The number of layers required for a chosen minimum direct gap in SnSe2 (CdI2 type)

We wish to determine the number of layers for which SnSe2 (CdI2 type) has a minimum direct gap of 1.199 eV, allowing a tolerance of 0.008 eV. Each trial is a calculation with r2SCAN+rVV10, carried out in VASP 6.6.1. It should be mentioned that the crystal structures had been relaxed with PBE+D3(BJ) before these values were calculated. The search is restricted to the settings at which runs can be performed, namely 1, 2, 3 and 4 layers.

We begin at 3 layers, which yields 1.182 eV.

The result lies below the target. To learn in which direction to move, we make a second run at 4 layers and obtain 1.131 eV.

The result moved away from the target. A run on the opposite side, at 1 layer, yields 1.384 eV.

Between 1 layer and 3 layers the target must be crossed. Accordingly we calculate at 2 layers and find 1.201 eV.

The result therefore meets the target within the tolerance. In total, four runs were needed.